At which share of Se replaced by S does the film height of Ga2TeSe (single layer) come to 5.328 Å, within 0.006 Å? The following runs with PBE in GPAW 26.7.0 settle this. The workflow can run calculations only at 0, 33.3, 66.7 and 100 %.

Our first setting is 33.3 %. The result is 5.204 Å. That falls short of the target. To learn which way to move, we run a second calculation at 100 % and obtain 5.201 Å.

The result moved away from the target. A run on the other side, at 0 %, gives 5.326 Å. That is close enough to 5.328 Å to fall within the tolerance, and the search stops after three runs.

For reference, all of the runs are collected here in the order they were carried out.

```
share replaced (%),height (Å)
33.3,5.204
100,5.201
0,5.326
```